This protocol describes a search through 16 crystals that contain aluminium for a maximum zone-centre phonon frequency without LO shift of 347 cm⁻¹, within 3 cm⁻¹. The candidates are calculated one by one with tblite 0.8.0 at the GFN1-xTB level.

We begin from values obtained in earlier calculations. The bulk modulus of each candidate is shown below.

```
candidate    structure  bulk modulus (GPa)
Al2Ga4SbP5          Pm               69.33
Al8SbP7             Cm               70.28
Al5GaAs5P           Cm               65.69
Al5SbP4           Imm2               71.24
AlGa7Sb2As6         Pm               57.39
AlGa4As3P2       I-4m2               61.66
Al2Ga2SbP3          Pm               68.79
Al5GaP5N            Cm               70.98
Al3AsP2             Cc               69.46
Al4AsP3          I-42m               69.49
Al5AsP4            R3m               69.14
Al2Ga2SbAs3         Pm               60.91
Al4As3P            R3m               67.83
Al3InP4          P-43m               69.40
AlGaInAs3           Cm               59.85
Al7GaP8             Pm               66.20
```

Earlier results for crystals that contain aluminium show that those with a higher bulk modulus mostly have a higher maximum zone-centre phonon frequency without LO shift. This guides the choice of the next candidate.

1. The first candidate is Al2Ga2SbP3. Its maximum zone-centre phonon frequency without LO shift comes out as 397 cm⁻¹.
2. The value exceeds the target. A candidate with a lower bulk modulus is AlGa4As3P2 (61.66 GPa), and its result is 352 cm⁻¹.
3. Joining the two latest results by a straight line, we expect the target near a bulk modulus of 60.87 GPa. We take Al2Ga2SbAs3, whose bulk modulus of 60.91 GPa is nearest, and obtain 347 cm⁻¹.

The search is complete: this is the crystal we were after, found after three runs.